Which of 16 crystals of space group Pm reaches a maximum zone-centre phonon frequency without LO shift of 652.77 cm⁻¹, within 30.00 cm⁻¹, is settled by calculation. With PET-MAD-S 1.6 in UPET 0.3.1, the candidates are treated one at a time.

We begin from the mean nearest-neighbour distance of the candidates, available from earlier calculations and listed below.

| candidate | mean nearest-neighbour distance (Å) |
|---|---|
| Nb3GeSnC3 | 2.15 |
| Bi2Sb2Te5Se | 3.01 |
| Zr4GeP7 | 2.61 |
| Ga8Sb2As3P3 | 2.42 |
| ScAlGa2N4 | 1.93 |
| CsRbGe2Cl6 | 2.55 |
| Al2InSbN4 | 1.95 |
| Ge5SnN8 | 1.85 |
| Hf3Ge3N8 | 1.90 |
| Ga2Tl2SeS3 | 2.48 |
| Al4SeS3 | 2.32 |
| Zr2SbAs3S12 | 2.24 |
| In2CuAg5 | 2.86 |
| Lu4AlGaIn4N10 | 2.27 |
| HfTaC2 | 2.26 |
| Al2GaInSb4 | 2.68 |

Earlier results for crystals of space group Pm show that those with a larger mean nearest-neighbour distance mostly have a lower maximum zone-centre phonon frequency without LO shift. This guides the choice of the next candidate.

We begin with Hf3Ge3N8 and obtain 905.25 cm⁻¹.

The result lies above the target. We therefore turn to a crystal with a larger mean nearest-neighbour distance, namely HfTaC2 (2.26 Å), and obtain 645.64 cm⁻¹.

The result meets the target of 652.77 cm⁻¹ within the tolerance, and this crystal is the one sought.